At what biaxial strain in the (0001) plane does the minimum optical phonon frequency of CaAgAs (P-62m) reach 82.4 cm⁻¹, within 0.2 cm⁻¹? Calculations with PBE+D3(BJ) in CP2K 2026.2 are used to answer this. The available runs are limited to the settings -1.6, -0.8, 0, +0.8 and +1.6 %.

The first calculation, at +0.8 %, yields 77.5 cm⁻¹. The result lies below the target. To learn which way to go, a second calculation is made at 0 %, giving 80.5 cm⁻¹. The straight line through the two most recent results meets the target at about -0.51 %. The nearest possible setting is -0.8 %, and it gives 82.4 cm⁻¹. This falls within the tolerance of the target, so the search ends.

The runs described above are listed below in the order in which they were carried out.

| strain (%) | min. optical phonon at Γ (cm⁻¹) |
|---|---|
| 0.8 | 77.5 |
| 0 | 80.5 |
| -0.8 | 82.4 |